# Tuning the uniaxial stress of TaNbN2 (P321) by strain along [1-100] under uniaxial stress

We search for the strain along [1-100] under uniaxial stress that brings the uniaxial stress of TaNbN2 (P321) to 1.71 GPa. The tolerance is 0.40 GPa. All runs use SevenNet-l3i5 in SevenNet. We can run at -1.5, -0.75, +0.75 and +1.5 %. No other settings are possible.

At +1.5 %, the first run yields 3.67 GPa. So far the result is too high. Since more stretching needs more tensile stress, the next run uses +0.75 %. The result is 1.84 GPa. This falls within the tolerance of the target value, 1.71 GPa. The search ends after two runs.